## Finding the biaxial strain in the (0001) plane at which BN (P6_3/mmc) reaches a target density

At which biaxial strain in the (0001) plane does the density of BN (P6_3/mmc) come to 2.438 g/cm³, within 0.010 g/cm³? This was determined from PBE+rVV10L calculations in VASP. Only the settings -4.5, -3, -1.5 and 0 % are accessible in the present set of runs.

We started at 0 %, which gives 2.194 g/cm³.
At this stage the result was too low. It is known that stretching a crystal usually lowers its density, so -1.5 % was chosen next, giving 2.268 g/cm³.
From a straight line through the two most recent points, the target lies at roughly -4.9 %. At -4.5 %, the closest setting available, we obtain 2.431 g/cm³.
The result agrees with the target of 2.438 g/cm³ within the tolerance, so the search stopped here.